For Nb6PdPt (P4/mmm), the question is which biaxial strain in the (110) plane yields a density of 10.606 g/cm³, within 0.009 g/cm³. The answer is sought through PET-OMAD-S calculations performed with UPET. The runs were restricted to -1, -0.5, 0, +0.5 and +1 %, and no other settings can be evaluated.

At +0.5 %, the initial calculation yields 10.569 g/cm³. At this stage the result is too low. It is known that stretching a crystal usually lowers its density. The search therefore moves to −0.5 %, where the value is 10.656 g/cm³. On a linear estimate from the last two runs, about +0.07 % is required. The run at 0 %, closest to this, gives 10.612 g/cm³. The target is thereby reached within the tolerance, which ends the search after a total of three runs.

All runs are summarised in the following table in chronological order.

| strain (%) | density (g/cm³) |
|---|---|
| 0.5 | 10.569 |
| −0.5 | 10.656 |
| 0 | 10.612 |